For ZnSe (wurtzite), the biaxial strain in the (0001) plane is sought at which the mean nearest-neighbour distance comes to 2.4894 Å (within 0.0005 Å). The runs use PBE in Quantum ESPRESSO. Only the settings 0, +1, +2 and +3 % are available for runs.

The first run, at 0 %, gives 2.4793 Å. So far the value is too low, and stretching a crystal usually moves its atoms apart. Hence the next run uses +2 %. Result: 2.4895 Å.

The result is close enough to 2.4894 Å, and the search is complete after two runs. Interpolating between the runs gives about +1.98 % for exactly 2.4894 Å.